**Search over the pressure for a desired volume per atom of Pd2Ru3Si3Ge2 (Cmmm)**

The question here is at which pressure the volume per atom of Pd2Ru3Si3Ge2 (Cmmm) reaches 13.32 Å³, within 0.01 Å³. We answer it with r2SCAN calculations in the unnamed plane-wave code. We were able to run the calculations at 0, 1.5, 3 and 4.5 GPa, and at no other settings.

At 0 GPa, the starting point, the result is 13.50 Å³. Because pressure lowers the volume per atom, a result that is too high tells us which side of the range to try next. We therefore choose 1.5 GPa and obtain 13.41 Å³. Based on a linear estimate through the last two runs, the target should lie at about 3.0 GPa. At 3 GPa, the nearest available setting, the result is 13.32 Å³. This is within the tolerance, and the search ends with three runs in total.